## Strain along [010] under uniaxial stress needed for a chosen uniaxial stress in Ga (Cmce)

The aim here is to find the strain along [010] under uniaxial stress at which Ga (Cmce) has a uniaxial stress of 1.176 GPa, to within 0.200 GPa. The runs were done with LDA in SIESTA. Bear in mind that we can only look at -2, -1, +1 and +2 %, since those are the settings for which runs can be done here.

The search begins at -2 %, which gives -1.931 GPa. The value so far is too low. Since more stretching needs more tensile stress, the next setting to try is +1 %, which gives 1.217 GPa. The search is finished: the result lies within the tolerance, reached in two runs.